# Screening of crystals that contain indium by minimum direct gap

Which of 10 crystals that contain indium has a minimum direct gap of 0.938 eV, within 0.030 eV? The minimum direct gap is calculated with PBE+D3(BJ) in the unnamed code, one candidate at a time. Values of the formation energy for all candidates were available from earlier calculations and are collected below.

| candidate | structure | formation energy (eV/atom) |
|---|---|---|
| ScInSe3 | P3m1 | -0.915 |
| GaInTe2 | P-6m2 | -0.275 |
| NaInCl4 | P3m1 | -1.169 |
| Ga3InSe4 | P2_1/m | -0.525 |
| ScInTe3 | P3m1 | -0.513 |
| Ga3InSeS3 | P3m1 | -0.636 |
| ScInS3 | P3m1 | -1.176 |
| InB5P3N3 | Amm2 | 0.161 |
| Ga3InSe2S2 | P3m1 | -0.598 |
| Al2GaIn9Te3Se9 | P31m | -0.427 |

Since earlier results for crystals that contain indium mostly pair a higher formation energy with a smaller minimum direct gap, the candidates are chosen accordingly. For the first candidate, Ga3InSeS3, the minimum direct gap comes out as 1.103 eV. Above the target, the search moves to a higher formation energy and takes ScInTe3 (-0.513 eV/atom). This gives 0.537 eV. From a straight line through the two latest results, the target corresponds to a formation energy of roughly -0.600 eV/atom. Among the remaining crystals, Ga3InSe2S2 (-0.598 eV/atom) is closest. Its result is 0.943 eV. The crystal matches the target value 0.938 eV within the tolerance, which ends the search.